Wanted is the biaxial strain in the (0001) plane at which the mean nearest-neighbour distance of Ga5As4P (R3m) comes to 2.4302 Å, give or take 0.0006 Å. The answer comes from calculations with PBEsol in VASP. Results can be obtained at 0, +0.5, +1 and +1.5 % only.

The search begins at 0 %, which gives 2.4192 Å.

So far the value is too low. It is known that stretching a crystal usually moves its atoms apart. This points to +1 % as the next setting. The result is 2.4298 Å.

This is within the tolerance of the target. The search ends with two runs in total.